We have 12 crystals that contain aluminium and want the one whose shear modulus is 55.0 GPa, give or take 3.0 GPa. Each candidate is calculated separately with PBEsol in VASP.

For each candidate, the formation energy is known from earlier work. The table lists them.

\begin{tabular}{lr}
\hline
candidate & formation energy (eV/atom) \\
\hline
AlI (NiAs type) & -0.062 \\
AlInAg2Te4 (I-4) & -0.258 \\
Y2AlInN4 (P2/m) & -1.106 \\
Al3Ag (I4/mmm) & 0.009 \\
AlGa2In3Sb6 (C222) & -0.083 \\
Al3P2N (Imm2) & -0.731 \\
Zn3Al3AsP2S3 (Cm) & -0.675 \\
Y2AlN3 (I4/mmm) & -1.446 \\
Al8Sb4As3P (C2) & -0.269 \\
Al2GaSbAs2 (Imm2) & -0.288 \\
AlGa2SbAs2 (Pmn2\_1) & -0.257 \\
Al4Sb2AsP (Pm) & -0.273 \\
\hline
\end{tabular}

For crystals that contain aluminium, previous results suggest that the formation energy and the shear modulus tend to move in opposite directions. So a candidate with a higher formation energy is likely to have a lower shear modulus.

1. The first candidate is AlGa2In3Sb6, and its shear modulus comes out at 24.1 GPa.
2. We are below the target, so I chose Al3P2N, which has a lower formation energy (-0.731 eV/atom). The calculation gives 57.1 GPa.

So this crystal is the one, found after two runs.